**Searching among crystals that contain iron for a wanted formation energy**

Which of 14 crystals that contain iron has a formation energy of -1.2740 eV/atom, within 0.0600 eV/atom? We calculate the formation energy with optB88-vdW in SIESTA, one candidate at a time. Earlier calculations give the mean nearest-neighbour distance for every candidate, as shown in the following table.

```
candidate   structure  mean nearest-neighbour distance (Å)
ZnFeNi2          Pmmm                                 2.50
Mn2FeNi        P4/mmm                                 2.47
HfFeB           P-62m                                 2.33
FeSi        CsCl type                                 2.40
Mn2FePd        P4/mmm                                 2.53
V6FeNi           Pm-3                                 2.38
Fe7Ru           P-6m2                                 2.43
FeCl2            Pnn2                                 2.44
BaFe2As2       I4/mmm                                 2.59
Fe3Co3Pt2        Pmmm                                 2.58
ZnFe        CsCl type                                 2.52
FeClO            Pmmn                                 2.08
MnFe3            Cmmm                                 2.44
MgZnFe2F10         C2                                 1.94
```

Earlier results for crystals that contain iron show that those with a larger mean nearest-neighbour distance mostly have a higher formation energy. We can use this to guide our choice.

Our first calculation is for Fe7Ru, with a result of 0.0843 eV/atom.

We are above the target, so we go to FeClO, whose mean nearest-neighbour distance of 2.08 Å is smaller. This gives -1.2108 eV/atom.

The result is above the target. Following the rule of thumb, we move to a smaller mean nearest-neighbour distance and choose MgZnFe2F10 (1.94 Å), which gives -2.6812 eV/atom.

The search is now finished, and it has not found the crystal we were after. From the rule behind the search and the values computed so far, the mean nearest-neighbour distance should fall between 1.94 Å and 2.08 Å. Checking the remaining candidates shows that none of them is in this range. The nearest result came from FeClO, at -1.2108 eV/atom.